My aim was a crystal with a minimum direct gap of 7.127 eV, within 0.200 eV, chosen from 15 crystals that contain carbon. I calculated each candidate's minimum direct gap in turn with r2SCAN in VASP. The atomic positions and cells had been relaxed with PBE before I ran these calculations. The table gives the mean atomic mass of each candidate, which I knew beforehand:

```
candidate    structure  mean atomic mass (u)
Al2CS              R3m                    25
Si5SnC6             Pm                    28
Si4SnC5           P3m1                    29
SiSnC2             R3m                    43
SiGe7Sn2C10         C2                    45
Li2CS3            C2/m                    20
Li3SnC2           Imm2                    27
SiCO4             P2_1                    17
MgCdB4C4          P2/m                    23
Si3CO8            Fmm2                    19
Si2GeCO8            P3                    22
Rb4AuRhC4        P-3m1                    69
SiCO4           C222_1                    17
Ag2CO3          P2_1/m                    46
Hf2Si3C5           R3m                    50
```

To pick the next candidate, I leaned on a pattern seen in earlier results for crystals that contain carbon: where the mean atomic mass is higher, the minimum direct gap is mostly smaller.

I started with Li2CS3, which gives 1.053 eV. The result is below the target, so I picked SiCO4 (P2_1), whose mean atomic mass is lower at 17 u. It gives 7.125 eV. This crystal fits the target of 7.127 eV, and I stopped there after two runs.